The in-plane stress of PtRu (P4/mmm) is calculated at several values of biaxial strain in the (001) plane with LDA in GPAW, until it reaches -7.82 GPa to within 0.80 GPa. Results can only be obtained for -1.6, -0.8, +0.8 and +1.6 %.

At +1.6 %, the first calculation gives 7.02 GPa. At this stage the result is too high. It is known that more stretching needs more tensile stress, so the search moved to +0.8 %, which gave 3.67 GPa. A straight line through the last two runs reaches the target at about -1.94 %. The nearest available setting is -1.6 %, which gives -8.26 GPa. This meets the target within the tolerance, so the search is complete after three runs.